# GaInTeSe (R3m): share of Ga replaced by Si required for a given maximum gap near the Fermi level

For GaInTeSe (R3m), which share of Ga replaced by Si gives a maximum gap near the Fermi level of 0.843 eV within 0.020 eV? Calculations with r2SCAN+D3(BJ) in VASP decide. Runs can be made only at 0, 6.25, 11.11 and 25 %.

The first run is at 0 % and gives 0.928 eV. Since the first run already sat at an end of the range and came out too high, every remaining candidate lies on one side of it. Next: 11.11 %. Result: 0.770 eV. The last two runs, joined by a straight line, put the target near 6.0 %. Run at 6.25 %, the closest available: 0.839 eV. This is close enough to the target, and the search ends here after three runs.